Which of 10 crystals of space group R3c that contain selenium has a density of 6.3 g/cm³, to within 0.1 g/cm³? To answer this, the density is calculated for individual candidates in turn, using MACE-MPA-0 in MACE.

For all candidates, the mean atomic mass is available in advance, as given in the following table.

```json
[
  {"candidate": "YAlSe3", "mean atomic mass (u)": 70.6},
  {"candidate": "LiNbSe3", "mean atomic mass (u)": 67.4},
  {"candidate": "AlGaSe3", "mean atomic mass (u)": 66.7},
  {"candidate": "AlInSe3", "mean atomic mass (u)": 75.7},
  {"candidate": "Ag3AsSe3", "mean atomic mass (u)": 90.8},
  {"candidate": "ZnSiSe3", "mean atomic mass (u)": 66.1},
  {"candidate": "CuGeSe3", "mean atomic mass (u)": 74.6},
  {"candidate": "LiTaSe3", "mean atomic mass (u)": 85.0},
  {"candidate": "GaInSe3", "mean atomic mass (u)": 84.3},
  {"candidate": "AlBiSe3", "mean atomic mass (u)": 94.6}
]
```

Earlier results for crystals of space group R3c that contain selenium show that those with a higher mean atomic mass mostly have a higher density. This guides the choice of the next candidate. A first calculation, for CuGeSe3, gives 5.8 g/cm³. With the result too low, a candidate with a higher mean atomic mass is selected, namely LiTaSe3 at 85.0 u. It yields 6.3 g/cm³. This is the crystal in question, and no further candidates are examined.